### Which of the crystals that contain lanthanum has the formation energy we want?

Calculations with PBEsol in VASP 6.6.1 are made one candidate at a time, to find which of 9 crystals that contain lanthanum has a formation energy of -0.37 eV/atom, within 0.09 eV/atom. The table below lists the mean atomic mass of each candidate, known beforehand.

```
candidate            mean atomic mass (u)
La2TiMoN4 (P-6m2)                    59.7
Sr3Ca4La (Im-3m)                     70.3
LaGaInPd (Cmmm)                     107.5
La2AlRuO6 (I4/m)                     50.2
La3MgO (Pm-3m)                       91.4
BaLa2FeO6 (R-3)                      56.7
KLaSn2O6 (I-42m)                     51.1
Li2La2GaIn11 (Fmm2)                 101.5
La2InRh2 (P4/mbm)                   119.7
```

Among crystals that contain lanthanum, a higher mean atomic mass has mostly gone together with a higher formation energy in earlier results, and that pattern guides the search.

The search starts with KLaSn2O6, which gives -2.21 eV/atom. Below the target, then. Next in line is Li2La2GaIn11, chosen for its higher mean atomic mass of 101.5 u, and it gives -0.32 eV/atom. That matches the target of -0.37 eV/atom, so this crystal is the one sought.